Here the biaxial strain in the (010) plane is varied until the calculated strain normal to the plane of NbWMoS6 (Cm) lies within 0.1 % of 1.1 %. All runs use PBE+D3(BJ) in VASP 6.6.1. No runs can be made between the listed settings, which are -3, -1.5, +1.5 and +3 %.

The first run, at +3 %, gives -0.7 %. It is known that a crystal that is stretched in a plane usually gets thinner across it. With the value so far too low, the workflow continues on the side this indicates and calculates -1.5 %, which yields 0.5 %. Following a straight line through the previous two runs, the target should lie near -3.8 %. The nearest setting that can be used is -3 %, and it yields 1.1 %. The value is close enough to the target, and the workflow ends the search at this point.

The table below lists every run described above, in the order in which it was made.

| strain (%) | normal strain (%) |
|---|---|
| 3 | -0.7 |
| -1.5 | 0.5 |
| -3 | 1.1 |